We want to know at which biaxial strain in the (0001) plane the mean nearest-neighbour distance of Ti3CN2 (P-3m1) reaches 2.1315 Å, within 0.0007 Å. We answer this with PBE calculations in the unnamed code. Runs are available at 0, +0.5, +1 and +1.5 % and at no other settings.

Starting at 0 %, we get a result of 2.1270 Å. The value obtained so far is too low. Since stretching a crystal usually moves its atoms apart, the next run uses +0.5 %, which gives 2.1318 Å. The result is close enough to the target of 2.1315 Å, and no further runs are needed. Interpolation between the runs puts the setting for 2.1315 Å itself at about +0.469 %.